Tuning the volume per atom of InAu3 (Fmmm) through the share of Au replaced by Ag

At which share of Au replaced by Ag does the volume per atom of InAu3 (Fmmm) come to 17.756 Å³, within 0.004 Å³? This is determined here by calculations with PBEsol, carried out in VASP. Runs can be performed at 0, 33.3, 66.7, 83.3 and 100 %, and at no settings in between.

At 33.3 %, the first calculation gives a value of 17.813 Å³. The first value lies above the target, but with only one point the direction is unclear. A second run at 83.3 % gives 17.744 Å³. With the target enclosed by the runs at 33.3 % and 83.3 %, the next calculation is placed at 66.7 %, where the result is 17.754 Å³. The value is close enough to the target, and the search ends after three runs.

All runs are collected in the following table in the order in which they were carried out.

| share replaced (%) | volume per atom (Å³) |
|---|---|
| 33.3 | 17.813 |
| 83.3 | 17.744 |
| 66.7 | 17.754 |